This search fixes the share of Hf replaced by Zr for which HfS2 (CdI2 type) reaches a mean nearest-neighbour distance of 2.5440 Å, give or take 0.0005 Å. Calculations: r2SCAN+D3(BJ), GPAW 26.7.0. We can run the calculations only at 0, 25, 50, 75 and 100 %.

We start at 100 % and get 2.5607 Å. At the extreme setting tried first, the value is too high, so only one direction is open. The next run takes 50 % and returns 2.5442 Å. That is within the tolerance. The search takes two runs in total.